Identifying a crystal with a given volume per atom among crystals of four elements

The target is a volume per atom of 17.7 Å³ ± 0.2 Å³. Among 10 crystals of four elements, candidates are calculated one by one using PW91 (SIESTA).

Prior values of mean atomic mass for every candidate are given in the table below.

| candidate | structure | mean atomic mass (u) |
|---|---|---|
| Li2ZrNiO4 | C2/m | 28.47 |
| Ti2Pt2SiGe | P-4m2 | 97.77 |
| YNi2B2C | I4/mmm | 39.99 |
| Ga4NiCu4Au | P4mm | 78.87 |
| Sr2NbSnO6 | P4/mmm | 48.29 |
| Sr2TiSnO6 | Pmm2 | 43.78 |
| Zr2SiGeO8 | I-4 | 34.26 |
| Sr2ZrNbO6 | P4/mmm | 45.54 |
| TiCrAsC | R3m | 46.70 |
| SrHf2PbO6 | P4/mmm | 74.78 |

Candidates are ordered using a trend found earlier for crystals of four elements, in which a higher mean atomic mass mostly goes with a larger volume per atom.

The first candidate, YNi2B2C, gives a volume per atom of 10.9 Å³. The result is too low. Next is a crystal with a higher mean atomic mass: Ti2Pt2SiGe, with 97.77 u. It gives 17.6 Å³. The crystal therefore matches the target of 17.7 Å³ within tolerance, after two runs.